Biaxial strain in the (001) plane as a route to a target maximum atomic spin moment in TaNbIr4Mo2Si4 (Pm)

Calculations with PBEsol in Quantum ESPRESSO 7.5 are used to find at which biaxial strain in the (001) plane the maximum atomic spin moment of TaNbIr4Mo2Si4 (Pm) comes to 0.20 μB, within 0.01 μB. Runs could be performed at -2.4, -1.6, -0.8 and 0 % and at no other settings.

The search begins at 0 %, which gives 0.28 μB. With the first run placed at the extreme end of the range and its result too high, the search could only move in one direction. −0.8 % was therefore tried next, giving 0.23 μB. The last two runs, joined by a straight line, point to about −1.28 %. The closest available setting, −1.6 %, gives 0.16 μB. The search therefore ends without a match. Its closest result is 0.23 μB, obtained with −0.8 %. The target of 0.20 μB lies between the results for −1.6 % and −0.8 %, and a straight line through them would reach it at roughly −1.14 %.